Calculations with WC in GPAW 26.7.0 are made, candidate by candidate, to find which of 11 crystals of space group R3 reaches a band gap of 2.386 eV within 0.080 eV.

The table below lists the mean nearest-neighbour distance of each candidate, taken from earlier calculations.

| candidate | mean nearest-neighbour distance (Å) |
|---|---|
| YGa2InO6 | 2.05 |
| ScIn3O6 | 2.10 |
| Li2NbBiO6 | 1.98 |
| ScAlGaInO6 | 1.96 |
| ScAl2InO6 | 1.93 |
| Si7Sn | 2.38 |
| ScGa3O6 | 1.97 |
| ScAlGa2O6 | 1.94 |
| ScGaIn2O6 | 2.05 |
| Ca2ZrHfS6 | 2.58 |
| ScGa2InO6 | 2.02 |

A trend is known from earlier results for crystals of space group R3: a larger mean nearest-neighbour distance mostly goes with a smaller band gap. It is applied here to guide the choice. Calculation of the first candidate, Ca2ZrHfS6, yields 1.484 eV. As the last value lies below the target, Si7Sn, with a smaller mean nearest-neighbour distance of 2.38 Å, follows. It yields 0.000 eV. A step away from the target is seen for Si7Sn, against the rule of thumb. The mean nearest-neighbour distance is thus not all that matters. The search is resumed. A smaller mean nearest-neighbour distance is sought because the last value is too low. The candidate ScAlGa2O6 (1.94 Å) is taken and gives 3.556 eV. A straight-line estimate through the last two results gives a mean nearest-neighbour distance of about 2.08 Å. The nearest remaining candidate, ScIn3O6 at 2.10 Å, yields 2.153 eV. With the result too low, YGa2InO6 is calculated next, as its mean nearest-neighbour distance of 2.05 Å is smaller. The value obtained is 2.336 eV. This is the crystal that was looked for. The search is concluded after five runs.